### Which of the films with (010) faces that contain sulfur has the desired electron affinity?

Calculations with LDA in SIESTA 5.4.2 are used to identify which of 9 films with (010) faces that contain sulfur reaches an electron affinity of 4.002 eV, within 0.040 eV, by taking the candidates one at a time. Before these calculations, the crystal structures had been relaxed with a different method, namely PBEsol.

Before the search begins, it helps to recall the band gap of each candidate, which earlier calculations have already provided. These values are given in the following table.

```json
[
  {"candidate": "Zn2SeS(010)", "crystal structure": "Cm", "film": "9.7 Å", "band gap (eV)": 2.46},
  {"candidate": "Cu2SnS3(010)", "crystal structure": "Cc", "film": "11.4 Å", "band gap (eV)": 0.20},
  {"candidate": "Hg4TeSeS2(010)", "crystal structure": "Cm", "film": "8.6 Å", "band gap (eV)": 0.94},
  {"candidate": "Mg2SeS(010)", "crystal structure": "Pmmn", "film": "21.3 Å", "band gap (eV)": 1.75},
  {"candidate": "Pb5SeS4(010)", "crystal structure": "Immm", "film": "11.9 Å", "band gap (eV)": 1.06},
  {"candidate": "NaLiS2(010)", "crystal structure": "C2/m", "film": "6.9 Å", "band gap (eV)": 0.75},
  {"candidate": "Li2ScBiS4(010)", "crystal structure": "C2/m", "film": "9.4 Å", "band gap (eV)": 1.11},
  {"candidate": "AgBi2S3Cl(010)", "crystal structure": "P2_1/m", "film": "6.0 Å", "band gap (eV)": 0.91},
  {"candidate": "ZnCd3Se2S2(010)", "crystal structure": "Cm", "film": "10.3 Å", "band gap (eV)": 1.77}
]
```

Earlier results for films with (010) faces that contain sulfur show that those with a larger band gap mostly have a smaller electron affinity. This trend guides the choice of which candidate to try next.

The search begins with Cu2SnS3(010), which yields 4.908 eV.

Since the value lies above the target, we turn to a crystal with a larger band gap, namely Li2ScBiS4(010) with 1.11 eV, and obtain 4.020 eV.

This crystal is therefore the one the search was looking for.